# Screening crystals that contain magnesium for a chosen value of the effective electron mass

Among 8 crystals that contain magnesium, the aim is to find one with an effective electron mass of 0.29 mₑ, within 0.01 mₑ, calculating one candidate at a time with PBE+D3(BJ) in VASP. Before these calculations, all structures were relaxed with PBE. Listed in the following table is the band gap of each candidate, as obtained in earlier calculations.

```
candidate	structure	band gap (eV)
Mg2Ge2AsP3	C2	1.3
SrLi8MgB4O12	P2/m	4.6
MgGeAsP	I2_12_12_1	1.0
Mg4CdO5	I4/m	2.3
MgZnIn4O8	F-43m	1.5
Mg4ZnO5	I4/m	3.1
Mg2Ge2As3P	C2	0.8
MgZn4S5	R3m	2.2
```

Within crystals that contain magnesium, earlier results show that the effective electron mass is mostly larger where the band gap is larger. This tendency guides the selection.

First, Mg2Ge2As3P is calculated, giving an effective electron mass of 0.08 mₑ. Too low a result points to a larger band gap, and Mg4CdO5, at 2.3 eV, is calculated next, yielding 0.29 mₑ. Since the result is close enough to the target of 0.29 mₑ, this is the crystal sought, found after two runs.